Density of states near the Fermi level among crystals that contain tantalum

Task: pick out, from 12 crystals that contain tantalum, one with a density of states near the Fermi level of 0.571 states/eV per atom (within 0.020 states/eV per atom). The density of states near the Fermi level comes from HSE06 runs in the unnamed code, one crystal per run. Earlier calculations give the volume per atom of each candidate. They are listed below.

```
candidate,structure,volume per atom (Å³)
TaMo7,P4/mmm,15.68
HfTa2SiC4,P3m1,13.47
TaVGe,P4/nmm,15.08
TaWGe,P4/nmm,16.30
TaW2CN2,Cm,10.32
TaMo2N3,R32,10.14
TaVSi2As2,P4mm,14.96
Ta4Al3,P6/mmm,16.54
TaMo3,Fm-3m,15.94
Ta3Mo2,R-3m,16.83
TaW,Cmmm,16.75
BaTaO3,cubic perovskite,13.59
```

We use a rule from earlier results for crystals that contain tantalum. A larger volume per atom usually comes with a higher density of states near the Fermi level. This guides the choice.

TaW2CN2 comes first. Its density of states near the Fermi level is 0.265 states/eV per atom. That is too low. So we pick a crystal with a larger volume per atom: TaVGe, whose volume per atom is 15.08 Å³. It gives 0.435 states/eV per atom. This is below the target. Next comes TaW, whose volume per atom is larger: 16.75 Å³. It gives 0.631 states/eV per atom. A straight line through the last two results puts the target at a volume per atom of about 16.24 Å³. Of the candidates left, TaWGe comes nearest, at 16.30 Å³, and it gave 0.537 states/eV per atom. Drawing a straight line through the last two results suggests a volume per atom of about 16.46 Å³. Next is Ta4Al3, which comes nearest with 16.54 Å³. It returns 0.582 states/eV per atom. So this crystal is the one sought. We stop here.